We look for a crystal with a formation energy of −0.53 eV/atom, give or take 0.10 eV/atom, among 13 crystals of space group P2_1/c. Each candidate is calculated in turn with r2SCAN+D3(BJ)-ATM in the unnamed plane-wave code. The candidates and their mean nearest-neighbour distance, as known from earlier calculations, are these:

```
candidate,mean nearest-neighbour distance (Å)
HfS2,2.532
TaNO,2.020
H4C5,1.120
SrSnS2,2.689
ZnH10C10N2Cl4,1.311
HfSe2,2.660
H3C4S,1.197
TeH3C4,1.242
C5F4,1.339
NbSbO4,1.916
SiGeO4,1.780
HfO2,2.072
ZnH10C10I4N2,1.375
```

In crystals of space group P2_1/c, as earlier results show, the formation energy mostly decreases as the mean nearest-neighbour distance becomes larger. This served as our guide in the search.

The first candidate is H4C5, and its formation energy comes out as −0.07 eV/atom.

To bring the value down, we take ZnH10C10I4N2, which has a larger mean nearest-neighbour distance (1.375 Å). This gives −0.24 eV/atom.

The next candidate is chosen with a straight line through the last two results, which meets the target at a mean nearest-neighbour distance of about 1.810 Å. This is closest to SiGeO4 (1.780 Å), which gives −2.38 eV/atom.

The search is stopped at this point. Taken together, the results and the search rule place the mean nearest-neighbour distance of the wanted crystal between 1.375 Å and 1.780 Å, with −0.53 eV/atom as the aim. No untried candidate has a mean nearest-neighbour distance inside that interval. The nearest value we obtained was −0.24 eV/atom, for ZnH10C10I4N2.